### Selecting one of the crystals of space group C2 by its formation energy

The formation energy is to be calculated with MACE-MPA-0 in MACE, one crystal at a time, until one of 14 crystals of space group C2 is found with a value of -1.798 eV/atom, within 0.100 eV/atom. Earlier calculations give the volume per atom for every candidate, as the following table shows.

| candidate | volume per atom (Å³) |
|---|---|
| FeNi2Pd2Pt | 13.71 |
| Na2AlGaSi4O12 | 10.69 |
| Na8Ti3SnO12 | 11.72 |
| LaScSi2O7 | 13.06 |
| AlCuSb2P2 | 21.66 |
| LaYTa2O8 | 13.35 |
| Mg2Zn3CdO6 | 12.98 |
| InB3O6 | 12.48 |
| Ba2Zn3PbO6 | 17.17 |
| Rb3KPd6Te8 | 31.71 |
| SrCdAg4O4 | 19.18 |
| MgZnCd2Hg2Te6 | 35.32 |
| Al8Sb4As3P | 25.84 |
| Li4Al3GaO8 | 11.13 |

For crystals of space group C2, earlier results suggest that the volume per atom and the formation energy mostly rise together. Candidates with a larger volume per atom are therefore expected to have a higher formation energy.

Candidate 1 is MgZnCd2Hg2Te6, giving -0.449 eV/atom. Since the value is too high, the next crystal should have a smaller volume per atom. The choice is Al8Sb4As3P, at 25.84 Å³, and it yields -0.315 eV/atom. Al8Sb4As3P takes the value further from the target, not closer, which shows that the volume per atom is only part of the picture. The search carries on. Because the last result exceeds the target, Ba2Zn3PbO6 is taken next for its smaller volume per atom of 17.17 Å³. Its result is -1.851 eV/atom. With this the search is complete. This crystal meets the target of -1.798 eV/atom within the tolerance.